Which biaxial strain in the (001) plane gives AlRu (CsCl type) the strain normal to the plane we want?

The task is to find the biaxial strain in the (001) plane at which AlRu (CsCl type) has a strain normal to the plane of 1.892 %, within 0.200 %, using PBE calculations in CP2K. Here the choice is restricted: a run can be set up at -2.4, -1.2, +1.2 and +2.4 %, but nowhere else.

To begin with, a calculation at +2.4 % yields -2.057 %.

The result so far is too low, and physics points the way: a crystal that is stretched in a plane usually gets thinner across it. Moving accordingly to +1.2 % gives -1.071 %.

The last two points, joined by a straight line, suggest about -2.4 %. Taking the nearest setting, -2.4 %, the result is 2.402 %.

With the target somewhere between the runs at -2.4 % and +1.2 %, a calculation at -1.2 % follows and yields 1.153 %.

Neither -2.4 % nor -1.2 % lands within the tolerance, although these neighbouring settings give results on either side of 1.892 %. The nearer one is -2.4 %, with 2.402 %. Interpolating in a straight line, the target would be reached at about -1.9 %.